Looking among crystals of four elements for a set minimum direct gap

Which of 14 crystals of four elements has a minimum direct gap of 1.93 eV, to within 0.20 eV? The minimum direct gap is calculated with r2SCAN in GPAW, one candidate at a time.

The table lists the mean atomic mass of each candidate, which is already known.

```json
[
  {"candidate": "KTaCu2Se4", "structure": "Ama2", "mean atomic mass (u)": 83},
  {"candidate": "K2AgSbBr6", "structure": "Fm-3m", "mean atomic mass (u)": 79},
  {"candidate": "Ag3Bi2SbSe6", "structure": "P-3m1", "mean atomic mass (u)": 111},
  {"candidate": "Zn3Hg3Te5Se", "structure": "P3m1", "mean atomic mass (u)": 126},
  {"candidate": "RbKIBr", "structure": "P4/mmm", "mean atomic mass (u)": 83},
  {"candidate": "MgCd2HgSe4", "structure": "Cm", "mean atomic mass (u)": 96},
  {"candidate": "Zr2HfTiO8", "structure": "Cmmm", "mean atomic mass (u)": 45},
  {"candidate": "ScTi2AgO6", "structure": "I-42m", "mean atomic mass (u)": 34},
  {"candidate": "Mg2HfGeO6", "structure": "R3", "mean atomic mass (u)": 40},
  {"candidate": "Ba2TiSnO6", "structure": "Pmm2", "mean atomic mass (u)": 54},
  {"candidate": "Ca2TaBiO6", "structure": "Amm2", "mean atomic mass (u)": 57},
  {"candidate": "Lu2TaNbO8", "structure": "C2", "mean atomic mass (u)": 63},
  {"candidate": "Ba3Nb2PbO9", "structure": "P6_3/mmc", "mean atomic mass (u)": 63},
  {"candidate": "K4AgAuBi2", "structure": "C2/m", "mean atomic mass (u)": 110}
]
```

Earlier results for crystals of four elements show that those with a higher mean atomic mass mostly have a smaller minimum direct gap. This guides the choice here, though the rule is drawn from crystals of four elements only.

The search starts with Zr2HfTiO8, whose minimum direct gap comes out at 3.01 eV. That is too high, so next comes a crystal with a higher mean atomic mass: Lu2TaNbO8, at 63 u. It gives 4.28 eV. Lu2TaNbO8 does not follow the guide: its result is further off. Mean atomic mass alone does not decide the matter, and the search continues. Since the value is too high, K4AgAuBi2 is chosen for its higher mean atomic mass of 110 u. Its result is 1.48 eV. Linear estimate from the last two results: a mean atomic mass of about 102 u. The closest remaining candidate is MgCd2HgSe4, at 96 u. It gives 1.06 eV. Against the rule of thumb, MgCd2HgSe4 ends up further from the target. Clearly mean atomic mass is not the only factor. The search goes on. Since the value is too low, K2AgSbBr6 is chosen for its lower mean atomic mass of 79 u. Its result is 2.20 eV. Since the value is too high, KTaCu2Se4 is chosen for its higher mean atomic mass of 83 u. Its result is 1.90 eV. This is the crystal in question, and the search ends.